A target density among crystals that contain molybdenum

Calculations with PBE in VASP are made one candidate at a time, to find which of 13 crystals that contain molybdenum has a density of 8.28 g/cm³, within 0.20 g/cm³.

The mean atomic mass of every candidate is already known and is listed below.

| candidate | structure | mean atomic mass (u) |
|---|---|---|
| Mo3Si | P-6m2 | 79 |
| MoH4 | P-1 | 20 |
| Nb3MoTe2 | P-3m1 | 105 |
| TiMoSi6 | P4/mmm | 39 |
| NdMo | P6/mmm | 120 |
| MoS2 | fluorite | 53 |
| SrMo2Ge2 | P4mm | 85 |
| MoGe | WC type | 84 |
| Mo2Sn3 | P4mm | 110 |
| VMo3S8 | R-3m | 50 |
| Mo2Bi | I4/mmm | 134 |
| MoH3 | I4/mmm | 25 |
| NbMo2Te6 | P-31m | 117 |

Guided by earlier results for crystals that contain molybdenum, the search relies on the finding that those with a higher mean atomic mass mostly show a higher density. First up is VMo3S8, with a result of 3.74 g/cm³. Since the value is below the target, NdMo follows, its mean atomic mass of 120 u being higher. It returns 6.37 g/cm³. To bring the value up, a crystal with a higher mean atomic mass is chosen: Mo2Bi, at 134 u. It gives 11.08 g/cm³. In the end, no crystal turned up. Between 120 u and 134 u is where the mean atomic mass of the sought crystal ought to fall, according to both the rule behind the search and the values obtained so far, but every candidate not yet tried lies outside that band. The best near miss was NdMo, at 6.37 g/cm³.